We seek the strain along [001] under uniaxial stress that brings the volume per atom of Si3Ge2SnN8 (Pm) to 12.154 Å³. The tolerance is 0.010 Å³. Calculations use PBE in VASP 6.6.1. Calculations are available only at -2, -1, 0, +1 and +2 %.

A first run at 0 % yields 12.203 Å³. The value so far is too high. Since stretching a crystal usually gives it more volume, the next run uses -2 %. It gives 12.090 Å³. A straight line through the last two points meets the target near -0.9 %. We take -1 %, the nearest setting, which gives 12.147 Å³. The tolerance is met, and the search ends here.